The question here is which of 11 crystals that contain indium has an effective electron mass of 0.374 mₑ to within 0.010 mₑ. We calculate the effective electron mass candidate by candidate with mBJ, using VASP 6.6.1. Structural relaxation was carried out separately, with PBE, ahead of these calculations. The minimum direct gap of each candidate is known from earlier calculations and is listed below.

```
candidate   structure  minimum direct gap (eV)
ScIn3O6         P-3m1                    2.883
ScGa2InO6          R3                    4.630
Al2InSbAs2       Imm2                    0.981
Sc4InN5        I4/mmm                    1.241
Be2InN2Cl       P-6m2                    1.597
Al2GaInN4          Pm                    2.575
ScInSe3      P6_3/mmc                    0.848
Al3InO6            Cm                    5.120
AlGa2InSb4         Pm                    0.342
ScAlGaInO6         Cm                    4.797
Y2ScInN4          R3m                    2.343
```

For crystals that contain indium, earlier results indicate that the effective electron mass is mostly larger where the minimum direct gap is larger. We rely on this when choosing candidates.

The first candidate is Y2ScInN4, with an effective electron mass of 0.495 mₑ. To bring the result down, we pick a crystal with a smaller minimum direct gap, namely ScInSe3 (0.848 eV), and obtain 0.153 mₑ. Drawing a straight line through the last two points, we expect the target at a minimum direct gap of roughly 1.814 eV. Be2InN2Cl, at 1.597 eV, is the nearest of those remaining and gives 0.375 mₑ. This meets the target of 0.374 mₑ within the tolerance, so the search ends with this crystal.